Which of the crystals that contain germanium has the elastic constant C12 we want

The goal is to find, among 11 crystals that contain germanium, one with an elastic constant C12 of 102.5 GPa to within 3.0 GPa. We compute the elastic constant C12 candidate by candidate, using PBE in GPAW.

Earlier calculations have the volume per atom for all the candidates, listed below.

```
candidate     structure  volume per atom (Å³)
PtGe        zinc blende                 22.28
GeO2           P4_12_12                 15.72
Si3GeC4            P3m1                 10.99
Fe3Ge             Fm-3m                 11.82
ZrGeO4            I-4m2                 12.75
BeGeAs2           I-42d                 20.37
Si3Ge7              R3m                 22.81
Ge2SeS             R-3m                 21.27
Li2AlGaGe2          R3m                 18.38
GePb3             P-4m2                 38.16
Ge2SnTe2Se         P3m1                 28.19
```

Because earlier results for crystals that contain germanium show a larger volume per atom mostly paired with a lower elastic constant C12, the volume per atom guides which candidate to try. The first candidate is BeGeAs2, and it gives 45.5 GPa. Below the target. Next is Si3GeC4, whose volume per atom is smaller at 10.99 Å³, giving 101.9 GPa. This is the crystal that meets 102.5 GPa, and we stop.